A band gap of 2.868 eV, to within 0.100 eV, is wanted from among 14 crystals of space group C2. The band gap is worked out in GPAW with LDA, one crystal at a time. Before these calculations, each structure was relaxed using PBEsol.

Each candidate's mean atomic mass is known beforehand. The values are as follows.

```
candidate,mean atomic mass (u)
Cd2Ge2As3P,78.2
ScInSi2O7,29.8
Zn2BeHgTe4,106.3
BiSbS3,85.4
TaNb3N4,64.5
CuPt,129.3
Nb2ZnCdS7,53.5
Nb2ZnCdSe7,83.3
Li2Ga2TeO3,41.1
Lu2NbVO8,51.8
TaNb3P4,72.9
Li4ZrTiO6,21.9
CrSiPb,95.8
AlGa2In3P6,58.1
```

In earlier results for crystals of space group C2, the band gap was mostly smaller where the mean atomic mass was higher. This rule, limited to crystals of space group C2, informs the selection. Starting with Zn2BeHgTe4, the result is 0.872 eV. Since the value is too low, AlGa2In3P6 is chosen for its lower mean atomic mass of 58.1 u. Its result is 1.097 eV. Below the target, so the search moves to a lower mean atomic mass. Li4ZrTiO6, with 21.9 u, gives 2.925 eV. The crystal matches the target of 2.868 eV, so no further crystals need checking.